### Picking one of the crystals of space group P4/mmm by its longitudinal speed of sound

Among 13 crystals of space group P4/mmm, which one comes to a longitudinal speed of sound of 7.1 km/s, within 0.1 km/s? To find out, MACE-MPA-0 calculations are run in MACE 0.3.16, one crystal at a time. Here are the volumes per atom of all candidates, taken from earlier calculations.

```
candidate  volume per atom (Å³)
GaAu5P                   18.251
Sc2PBr3                  25.596
ZrHf3N4                  11.799
Sr2HfTaO6                13.784
Ge2TeSe                  24.875
ScAl2BiO6                10.368
Sc2CoPb                  19.782
CaMgNb2P4                18.255
NbMo                     16.923
Ba2ZrGeO6                14.078
ScAlIn2O6                12.011
Ca4AsPO                  22.755
YSc2InN4                 12.804
```

For crystals of space group P4/mmm, earlier results suggest that volume per atom and longitudinal speed of sound move in opposite directions: a larger volume per atom usually means a lower longitudinal speed of sound. This is how the candidates are chosen. The first candidate is ScAlIn2O6, with a longitudinal speed of sound of 6.1 km/s. That is below the target, so the next candidate has a smaller volume per atom: ScAl2BiO6, at 10.368 Å³. It gives 7.2 km/s. So this crystal meets the target 7.1 km/s, and no further candidates need to be checked.